Target for this series: an electronic permittivity of 4.854 for La2O3 (P-3m1), within 0.004, by adjusting the biaxial strain in the (11-20) plane. Calculations are done with PBEsol in VASP. Only the settings -2, -1, 0, +1 and +2 % were available for the calculations.

At 0 %, the result was 4.873. The value exceeds the target, and one run alone does not indicate the direction. A second run at +1 % gave 4.853. The target is thus met within the tolerance, and the search concludes. For a result of exactly 4.854, interpolation between the runs indicates about +0.95 %.